### Solution sheet: strain along [11-20] under uniaxial stress and the minimum direct gap of ScAlN2 (P3m1)

At which strain along [11-20] under uniaxial stress does the minimum direct gap of ScAlN2 (P3m1) reach 4.36 eV, within 0.01 eV? Calculations with HSEsol in VASP answer this. Relaxation of the structures was done earlier, with PBEsol. The available settings are -3.6, -2.4, -1.2 and 0 %, and no others.

Start at 0 %. The result is 4.54 eV. The first value was too high, and it came from an end setting. Only one direction is open. The next run uses -1.2 % and gives 4.48 eV. The last two runs give a straight line. It reaches the target at about -3.6 %. We run at -3.6 %, the nearest setting, and get 4.36 eV. The value lies within the tolerance, so we stop.